For AlN (wurtzite), the strain along [1-100] under uniaxial stress is varied until the effective hole mass reaches 0.923 mₑ within 0.010 mₑ, with each run calculated by PBEsol in CP2K 2026.2. At settings other than -3, -1.5, 0, +1.5 and +3 %, no runs could be done.

A first run at +3 % results in 0.657 mₑ. With the first run at the limit of the range and its value too low, only the settings on the far side were left to try. 0 % came next and gave 0.672 mₑ. This moved toward the target without reaching it, so we go further to -1.5 %, which gives 0.694 mₑ. The value approached the target but did not reach it, so -3 % is tried next and gives 0.920 mₑ. This meets the target within the tolerance, which ended the search.

The runs described so far are summarised below in the order in which they were made.

<table>
<tr><th>strain (%)</th><th>hole mass (mₑ)</th></tr>
<tr><td>3</td><td>0.657</td></tr>
<tr><td>0</td><td>0.672</td></tr>
<tr><td>-1.5</td><td>0.694</td></tr>
<tr><td>-3</td><td>0.920</td></tr>
</table>